### Adjustment of biaxial strain in the (11-20) plane to set the volume per atom of Ga3AsPN (P3m1)

Sought: the biaxial strain in the (11-20) plane that gives Ga3AsPN (P3m1) a volume per atom of 18.09 Å³ ± 0.06 Å³. Method: PET-OMat-S. Program: UPET. Calculations are available only at -2.4, -1.2, 0, +1.2 and +2.4 %.

At +1.2 %, the calculation yields 18.93 Å³. It is known that stretching a crystal usually gives it more volume. As the value so far is too high, the search continued with 0 %. The result was 18.64 Å³. The straight line through the previous two results meets the target at roughly -2.3 %, so the next run is at -2.4 %, the closest setting available. It gives 18.07 Å³. The deviation from the target 18.09 Å³ is within the tolerance, so the search stops here.